## C (R-3m): finding the biaxial strain in the (0001) plane that gives a chosen volume per atom

Which biaxial strain in the (0001) plane brings the volume per atom of C (R-3m) to 8.9 Å³, within 0.1 Å³? Calculations with GFN1-xTB, carried out in tblite 0.8.0, settle this. Runs are possible at -2, -1, 0, +1 and +2 % and at no other setting.

We begin at 0 %. The result is 8.6 Å³. The current value is too low. Since stretching a crystal usually gives it more volume, the setting should move accordingly. The next run uses +1 %. Its value is 8.7 Å³. A straight line through the last two runs reaches the target at about +3.0 %. The nearest available setting is +2 %, and it gives 8.9 Å³. The tolerance is satisfied. The search therefore ends.